The lattice parameter a of InP (zinc blende) as a function of share of In replaced by Ga

The task is to find the share of In replaced by Ga at which InP (zinc blende) has a lattice parameter a of 5.6558 Å, to within 0.0200 Å. The calculations use PET-OMAD-S in UPET. The choice of settings is limited to 0, 25, 50, 75 and 100 %.

A first run at 75 % returns 5.5509 Å. This is too low, and one run does not show which way to go. A second run at 100 % gives 5.4384 Å. The last two runs define a line that meets the target near 52 %. Running at 50 %, the nearest setting, gives 5.6607 Å. This meets the target of 5.6558 Å within the tolerance, and the search stops.